### Which of the crystals of space group Imm2 that contain arsenic has the wanted Young's modulus

Here the question is which of 14 crystals of space group Imm2 that contain arsenic gives a Young's modulus of 104.67 GPa. A deviation of 8.00 GPa is allowed. The Young's modulus is calculated candidate by candidate, using PBE in VASP.

For each candidate, the formation energy has already been calculated. The values are collected below.

| candidate | formation energy (eV/atom) |
|---|---|
| In3SbAsP | -0.165 |
| Al2GaAs3 | -0.438 |
| Al2In3Sb3As2 | -0.178 |
| In5AsP4 | -0.233 |
| Nb2AsP | -0.855 |
| Al3Sb2As | -0.255 |
| Al3SbAsP | -0.378 |
| Ta2AsP | -0.731 |
| Al2Ga3AsP4 | -0.484 |
| Ga5Sb2As2P | -0.256 |
| GaIn4As5 | -0.253 |
| Ga3SbAsP | -0.260 |
| Al3Ga2Sb4As | -0.193 |
| Al3AsP2 | -0.579 |

Earlier results for crystals of space group Imm2 that contain arsenic show a trend. Those with a higher formation energy mostly have a lower Young's modulus. This guides the choice.

Al2In3Sb3As2 is calculated first. The result is 63.03 GPa.

Too low. The next candidate needs a lower formation energy. That is Ga3SbAsP, at -0.260 eV/atom. Its result is 92.20 GPa.

The result is below the target. A crystal with a lower formation energy is needed. Al3SbAsP has a formation energy of -0.378 eV/atom, and it gives 93.41 GPa.

That is too low. So the next crystal should have a lower formation energy. The choice is Al2GaAs3, with a formation energy of -0.438 eV/atom. It gives 99.85 GPa.

This is the crystal we were looking for.